### Tuning the minimum direct gap of SnS2 (CdI2 type) by number of layers

This section determines, by LDA calculations in SIESTA, the number of layers for which the minimum direct gap of SnS2 (CdI2 type) is 1.465 eV, within 0.009 eV. The structures used here had been relaxed previously with a separate method, rVV10. The setting can take only the values 1, 2, 3 and 4 layers, and no others are available for calculation.

The search begins at 1 layer, where the result is 1.603 eV. At the limit of the range the value obtained was higher than required. The search therefore moves inward to 3 layers, for which the calculation gives 1.467 eV. This satisfies the tolerance. In total the search comprised two runs.